# Minimum direct gap of Ga3AlAs4 (P-4m2) as a function of biaxial strain in the (001) plane

We search for the biaxial strain in the (001) plane that brings the minimum direct gap of Ga3AlAs4 (P-4m2) to 0.73 eV within 0.02 eV, using PBE in CP2K. The crystal structures come from an earlier relaxation with PBEsol. The available runs cover -1, 0, +1 and +2 % and no settings in between.

Starting at 0 %, the result is 0.69 eV.

That lies below the target. One run cannot show which way to move, so the next run goes to -1 % and gives 0.73 eV. The result lies within the tolerance, which ends the search after two runs.